Problem: at which biaxial strain in the (001) plane does the band gap of Ba2HfTiO6 (P4mm) reach 4.656 eV, within 0.010 eV? We answer this with calculations using PBEsol0 in VASP 6.6.1. Before these calculations, all structures had been relaxed with PBEsol. The allowed settings are -2.4, -1.2, 0, +1.2 and +2.4 %, and no others.

The first run is at 0 %. It gives 4.732 eV. That is too high. A single point does not show the trend. A run at +2.4 % gives 4.587 eV. A linear estimate from the last two runs gives about +1.3 %. The nearest setting we can use is +1.2 %. There the value is 4.660 eV. This lies within the tolerance, so we are done.